In this example, the shear strain between [010] and [001] is sought at which the band gap of ZnSiN2 (Pna2_1) reaches 3.20 eV, within 0.01 eV. The question is answered by calculations with PBE in VASP. For this question, the settings at which runs can be carried out are 0, +2.25, +4.5 and +6.75 %, and no others.

At +2.25 %, the first run gives 3.16 eV. This value is too low. From a single run it cannot be told in which direction to go, so a second run is made at 0 %. It gives 3.20 eV. The difference from the target, 3.20 eV, is now within the tolerance, so the search can be ended.